### Pressure as a control parameter for the lattice parameter a of Mo (bcc)

The aim was to identify the pressure at which Mo (bcc) has a lattice parameter a of 3.137 Å, within 0.001 Å. To this end, MEAM calculations were carried out with LAMMPS. The available settings are restricted to 0, 2.5, 5 and 7.5 GPa.

A value of 3.147 Å resulted from the initial run at 0 GPa. The value obtained so far was too high. Since pressure usually shortens the lattice parameters, the search moved to 2.5 GPa, which gave 3.137 Å. This result agrees with the target within the tolerance, so that no further runs were required.